Among 12 films that contain silicon, one with a work function of 4.705 eV (tolerance 0.050 eV) is sought. The work function is calculated candidate by candidate using PW91 in SIESTA. Previously calculated values of the mean nearest-neighbour distance are as follows for each candidate.

| candidate | crystal structure | film | mean nearest-neighbour distance (Å) |
|---|---|---|---|
| NiSi(001) | P2_13 | 8.9 Å | 2.34 |
| HfSi(10-10) | NiAs type | 15.9 Å | 2.69 |
| Ti2Si2GeC(010) | – | 8 Å, C at the surface | 2.35 |
| Ti2TaSi2Ge(010) | – | 8 Å, Ta at the surface | 2.52 |
| Ti2Si2GeSn(010) | – | 8 Å, Sn at the surface | 2.56 |
| TiPdSi2(010) | Pmn2_1 | 11.8 Å | 2.52 |
| CoAuSi2(010) | Pmn2_1 | 5.5 Å | 2.35 |
| Ti4PdSi(11-20) | P-6m2 | 4.5 Å | 2.61 |
| SiGe2Pb3(11-20) | P3m1 | 6.8 Å | 2.73 |
| TiSiGe(010) | – | 8 Å, Ge at the surface | 2.53 |
| PtIrSi2(010) | P2_1/m | 3.5 Å | 2.39 |
| PtSi(001) | Pnma | 9.0 Å | 2.43 |

For films that contain silicon, previous results suggest that the work function is mostly smaller when the mean nearest-neighbour distance is larger, and the candidates are chosen with this in mind.

The first calculation, for PtIrSi2(010), gives a work function of 4.765 eV.

As the result is too high, the search moves to a larger mean nearest-neighbour distance, choosing PtSi(001) (2.43 Å). This gives 4.738 eV.

That matches the target of 4.705 eV, and the search stops after two runs.